Which of 10 point defects in crystals that contain phosphorus has a defect formation energy of 3.38 eV, to within 0.10 eV? Candidates are calculated one after another with PBE in Quantum ESPRESSO 7.5.

The table below shows the maximum shift of a host atom of each candidate, as obtained in earlier calculations.

```
candidate,crystal structure,defect,max. shift of a host atom (Å)
AlIn2AsP2,Imm2,"As vacancy, cell of 29 atoms",0.50
ScRuP,P-62m,"P vacancy (next to 3 Ru and 6 Sc), cell of 26 atoms",0.19
LiFePHO5,P-1,"O vacancy (site 1 of 5), cell of 35 atoms",1.23
Ti2P,P-62m,"Ti-on-P antisite (site 1 of 2), cell of 27 atoms",0.32
Al3AsP2,P3m1,"Cu interstitial, cell of 25 atoms",0.05
In5SbP4,R3m,"Sb-on-In antisite (site 5 of 5), cell of 30 atoms",0.17
AlGaPN,R3m,"Ga-on-P antisite, cell of 28 atoms",0.20
Al6P5N,P31m,"H interstitial, cell of 37 atoms",0.18
Al2GaAs2P,P3m1,"Cu interstitial, cell of 25 atoms",0.12
GaInAsP,R3m,"P vacancy, cell of 27 atoms",0.41
```

Earlier results for point defects in crystals that contain phosphorus show that those with a larger maximum shift of a host atom mostly have a higher defect formation energy. This trend guides the choice of the next candidate.

1. Calculated first, the Sb-on-In antisite in In5SbP4 gives a defect formation energy of 1.82 eV.
2. This lies below the target. With its larger maximum shift of a host atom of 0.50 Å, the As vacancy in AlIn2AsP2 is calculated next and gives 3.26 eV.
3. Too low. The search turns to the O vacancy in LiFePHO5, whose maximum shift of a host atom of 1.23 Å is larger, and finds 3.92 eV.

After three runs, the search is closed without a result. The rule used to select candidates, taken together with the values already computed, places the required maximum shift of a host atom between 0.50 Å and 1.23 Å. No untried candidate lies in this range. Of the crystals examined, the As vacancy in AlIn2AsP2 came nearest, with 3.26 eV.